The question is at which number of layers the band gap of SnSeS (P3m1) reaches 1.002 eV, within 0.010 eV. I answered it with r2SCAN+rVV10 calculations in VASP. The structures were not relaxed with the method used here. That step was done with PBE+D3(BJ). The runs are limited to 1, 2, 3 and 5 layers.

Starting at 1 layer, I got 1.207 eV. Since the first run already used a setting at the end of the range, there was nowhere to go but back. Its value had been too high. I moved to 2 layers. That run gives 1.093 eV.

The last step helped, but not enough. 3 layers, further along, gives 0.996 eV. That result meets the target within the tolerance. No further runs are needed.

This table gives each run in the order I made it.

```
layers  band gap (eV)
1               1.207
2               1.093
3               0.996
```